Which biaxial strain in the (0001) plane gives the wanted maximum zone-centre phonon frequency without LO shift for Ga4SeS3 (P3m1)

At which biaxial strain in the (0001) plane does the maximum zone-centre phonon frequency without LO shift of Ga4SeS3 (P3m1) equal 337.45 cm⁻¹, within 0.70 cm⁻¹? Calculations with PET-OMat-S+D3(BJ) in UPET 0.3.1 settle it. Settings are fixed in advance. They are 0, +0.5, +1 and +1.5 %, and runs are possible at these only.

The first run is at +1 %. It gives 339.25 cm⁻¹. Too high so far. To find the direction, the next run is at +1.5 %. The result is 335.90 cm⁻¹. No setting meets the target. Its value, 337.45 cm⁻¹, falls between the results for +1 % and +1.5 %. These two settings are neighbours. Both miss by more than the tolerance. +1.5 % comes closest, with 335.90 cm⁻¹. Linear interpolation puts the target at about +1.27 %.